The question is which of 9 crystals of space group Cmmm that contain nitrogen has a density of 5.53 g/cm³, within 0.10 g/cm³. I calculate the density for one candidate at a time with PBE in VASP.

I use the known mean atomic mass of each candidate, given in this table:

| candidate | mean atomic mass (u) |
|---|---|
| Zn2Si2N | 40.19 |
| Zr5N | 78.35 |
| BaTlN | 118.57 |
| Ga2PN | 46.11 |
| BeB2N | 11.16 |
| CaSi2N2 | 24.85 |
| TaW2N4 | 86.38 |
| Al3N | 23.74 |
| C4N | 12.41 |

In earlier results for crystals of space group Cmmm that contain nitrogen, the ones with a higher mean atomic mass have mostly shown a higher density. This guides which candidate I try next.

1. My first calculation is for Zr5N. It gives 5.72 g/cm³.
2. With the result above the target, I go to a lower mean atomic mass and calculate Ga2PN (46.11 u). It gives 5.45 g/cm³.

With this crystal the target is met, and I end the search after two runs.